Finding a target volume per atom among crystals of space group C2

Search among 11 crystals of space group C2 for a volume per atom of 25.789 Å³, tolerance 0.600 Å³. Each candidate run separately with PET-OMat-S in UPET. Candidates and their mean atomic mass, known in advance:

| candidate | mean atomic mass (u) |
|---|---|
| Ga4Co6Ge3Sn | 69.22 |
| Ta4AsP3 | 111.46 |
| Nb2ZnCdO7 | 43.24 |
| Co6AsP | 57.44 |
| ScGa2InB4N8 | 28.41 |
| Mg3Zn3In4N8 | 46.69 |
| SiGeO4 | 27.45 |
| Cu3Au7 | 156.94 |
| Cd4Sb6ICl | 111.88 |
| Al2GaIn2As5 | 72.79 |
| Li2HfWO6 | 47.22 |

We pick using a trend seen before in crystals of space group C2. Those with a higher mean atomic mass mostly have a larger volume per atom. The trend is not assumed beyond crystals of space group C2. Began with SiGeO4, which gives 16.120 Å³. Under target, so higher mean atomic mass next. Candidate Al2GaIn2As5, mean atomic mass 72.79 u. Result: 25.802 Å³. This is the crystal we were looking for. The search ends.